### The pressure that gives MgAl2SnO6 (R32) a chosen minimum direct gap

Runs with r2SCAN in the unnamed code determine the pressure at which MgAl2SnO6 (R32) has a minimum direct gap of 2.34 eV, within 0.01 eV. Only the settings 0, 4, 8 and 12 GPa are available for this search.

The initial setting is 0 GPa, and the result is 2.29 eV. The first result, from a setting at the end of the range, lies below the target. The remaining settings all lie on one side, and the search picks 8 GPa from them. This run returns 2.40 eV. The last two runs, joined by a straight line, point to about 3.6 GPa. The search takes 4 GPa, the nearest available, and obtains 2.35 eV. With this result inside the tolerance, the search concludes after three runs.

The following table gives all runs in the order in which they were made.

```
pressure (GPa)  minimum direct gap (eV)
0                                  2.29
8                                  2.40
4                                  2.35
```